We search 12 lithium vacancies for a defect formation energy of 4.38 eV, allowing 0.10 eV. The candidates are calculated one after another with SevenNet-0, using SevenNet 0.13.0. The table below lists the outward shift of the neighbours of every candidate, taken from earlier calculations.

\begin{tabular}{lrrr}
\hline
candidate & crystal structure & defect & mean outward shift of neighbours (Å) \\
\hline
Li2SiO3 & Cmc2\_1 & Li vacancy, cell of 47 atoms & 0.17 \\
Li2TaNbO6 & R3 & Li vacancy (site 1 of 2), cell of 39 atoms & 0.10 \\
CaLi4MgSi2 & R3m & Li vacancy (next to 4 Li, 3 Mg and 3 Si), cell of 31 atoms & -0.25 \\
Li2CdPd & Heusler & Li vacancy, cell of 31 atoms & -0.21 \\
BaLiH3 & cubic perovskite & Li vacancy, cell of 39 atoms & 0.15 \\
Ba3Na2SrLi2H12 & P-4m2 & Li vacancy, cell of 39 atoms & 0.12 \\
Li3Al2GaO6 & C2/m & Li vacancy (site 1 of 2), cell of 35 atoms & 0.05 \\
Li7Mg & P-6m2 & Li vacancy (site 3 of 3), cell of 47 atoms & 0.00 \\
Li2AlAuAs2 & R3m & Li vacancy (4-fold site), cell of 23 atoms & -0.18 \\
Li2IrReO6 & R-3 & Li vacancy, cell of 39 atoms & 0.10 \\
RbLiSe & P4/nmm & Li vacancy, cell of 23 atoms & 0.13 \\
Li3Sb & Fm-3m & Li vacancy (next to 4 Li and 4 Sb), cell of 31 atoms & -0.35 \\
\hline
\end{tabular}

For lithium vacancies, earlier results show that outward shift of the neighbours and defect formation energy mostly rise together: a larger outward shift of the neighbours usually means a higher defect formation energy. The choice follows from this.

For the first candidate, the Li vacancy in Li3Sb, the calculation gives 0.68 eV.

The value falls short of the target, which points to a crystal with a larger outward shift of the neighbours. The Li vacancy in Li2TaNbO6 has 0.10 Å, and its calculation gives 4.32 eV.

The search is therefore complete after two runs, and this crystal is the answer.